The aim is to find, among 12 crystals that contain aluminium, one whose mean nearest-neighbour distance equals 2.629 Å within 0.040 Å. Candidates are calculated one at a time with PBEsol, using the unnamed plane-wave code.

The candidates and their known mean atomic mass are as follows.

```
candidate,mean atomic mass (u)
VAlAsN (P3m1),41.71
Al2CuAg (P3m1),56.34
AlInCdO4 (R3m),45.46
ZrAl3 (Cu3Au type),43.04
NaAlTe2 (I-42d),76.29
Al4Ag (I4/mmm),43.16
Al4SbP3 (R3m),40.33
ScAlN2 (Pmmn),24.99
Al3GaIn2N6 (P3m1),38.70
Al4GaN5 (R3m),24.77
Sc3AlO (Pm-3m),35.57
NbAl2Ir (P4/mmm),84.77
```

Earlier results for crystals that contain aluminium show that those with a higher mean atomic mass mostly have a larger mean nearest-neighbour distance. This guides the choice of candidates.

1. As the first candidate, NbAl2Ir has a mean nearest-neighbour distance of 2.754 Å.
2. This is above the target, so a crystal with a lower mean atomic mass is next: NaAlTe2, with 76.29 u. It gives 2.736 Å.
3. From the last two results, a linear estimate suggests a mean atomic mass of about 25.88 u. Among the remaining crystals, ScAlN2 (24.99 u) is closest, and its value is 2.074 Å.
4. Since the result falls short of the target, the next candidate has a higher mean atomic mass. This is Al2CuAg (56.34 u), which gives 2.623 Å.

This crystal meets the target, and no further candidates are examined.